There are 10 candidates, all crystals of space group R-3. The goal is a refractive index of 2.23, with a tolerance of 0.03. Calculations use PBEsol in VASP, one crystal at a time.

Earlier calculations supply the band gap for each candidate. The table below gives them.

```
candidate	band gap (eV)
SrCaC2O6	4.940
CaSnB2O6	3.916
Sr6Li2SbAsO12	3.091
La2MgTiO6	3.248
LuSbO3	2.769
CdGeO3	1.562
Na2MgC2O6	4.415
LaMg2TaO6	4.290
ZnCdC2O6	3.235
LiSbO3	2.948
```

Earlier results cover crystals of space group R-3. In these, the refractive index is mostly lower where the band gap is larger. The search uses this as a guide.

SrCaC2O6 is calculated first. It gives 1.65. The value lies below the target. A candidate with a smaller band gap is needed. LuSbO3, at 2.769 eV, gives 2.29. Linear estimate for the band gap: about 2.973 eV. Nearest remaining candidate: LiSbO3, at 2.948 eV. Result: 1.90. The search ends without a match. Based on the results so far and the rule that guided the search, the wanted crystal should have a band gap between 2.769 eV and 2.948 eV. No untried candidate falls in that range. The closest result was that of LuSbO3, at 2.29.